**Picking a crystal by its formation energy from crystals of three elements**

Which of 9 crystals of three elements has a formation energy of -0.441 eV/atom, within 0.060 eV/atom? We calculate the formation energy for one candidate at a time, with PBE in CP2K 2026.2.

From earlier calculations we already know the volume per atom for each candidate:

```
candidate  structure  volume per atom (Å³)
Si3Ge4Pb          Cm                  24.4
InPt5Pb       P4/mmm                  18.9
PdPtSi         I-4m2                  15.8
Y2AlN3         P-3m1                  12.7
MgAuPb8         C222                  31.3
Al4RhIr3       Im-3m                  13.7
ZrHf2Nb         Pmm2                  21.8
Sc2GaC2       I4/mmm                  13.9
TaVO5             Pm                  12.9
```

Earlier results for crystals of three elements show that those with a larger volume per atom mostly have a higher formation energy. We use this to guide the choice.

We start with MgAuPb8. Its formation energy comes out as 0.008 eV/atom. Too high. We pick a crystal with a smaller volume per atom, Si3Ge4Pb (24.4 Å³), and get 0.174 eV/atom. The rule of thumb fails for Si3Ge4Pb: its result moved away from the target. The volume per atom is not the whole story, so we go on. To come down, we choose InPt5Pb, whose volume per atom is smaller, at 18.9 Å³. Its result is -0.159 eV/atom. A linear estimate from the last two results points to a volume per atom near 14.2 Å³. The closest remaining candidate is Sc2GaC2, at 13.9 Å³, which gives -0.433 eV/atom. So this is the crystal we wanted, found after four runs.